Search over pressure for a target band gap of TiPbSO2 (Amm2)

The band gap of TiPbSO2 (Amm2) was to be brought to 0.551 eV, within 0.030 eV, by choice of the pressure. The runs used revTPSS in VASP. Only the settings 0, 4, 8 and 12 GPa were available for the runs.

The first run, at 0 GPa, gave 0.826 eV.

After the first run at an extreme setting gave a value that was too high, the search was limited to settings on one side. The result for 4 GPa was 0.539 eV. The value lay within the tolerance, which ended the search.